In this example we ask which of 10 crystals that contain nitrogen has a minimum direct gap of 2.2 eV, within 0.1 eV. The minimum direct gap is calculated for one candidate at a time, using revPBE in ABINIT 10.8.3. The crystal structures used here had previously been relaxed with PBE.

The following table lists the known mean atomic mass of each crystal.

```
candidate        mean atomic mass (u)
AlN (P6_3/mmc)                   20.5
YAl2GaN4 (P3m1)                  33.6
AlN (wurtzite)                   20.5
Si5GeN8 (Pm)                     23.2
In3B5N8 (C2)                     31.9
InBN2 (R3m)                      38.4
AlN (WC type)                    20.5
Hf5GeN8 (Pm)                     76.9
AlGa2N3 (P3m1)                   34.7
GaN (wurtzite)                   41.9
```

To choose among the candidates, we can draw on earlier results for crystals that contain nitrogen. In these, crystals with a higher mean atomic mass mostly have a smaller minimum direct gap. To begin with, we calculate InBN2 and find a minimum direct gap of 0.9 eV. The result falls short of the target. Following the rule of thumb, we move to a lower mean atomic mass and calculate AlN (P6_3/mmc), whose mean atomic mass is 20.5 u. The result is 3.3 eV. A linear estimate from the last two results suggests a mean atomic mass of roughly 28.7 u. Among those left, In3B5N8 is the nearest, at 31.9 u. Its result is 2.3 eV. Its value matches the target of 2.2 eV within the tolerance, so this crystal is the one we sought.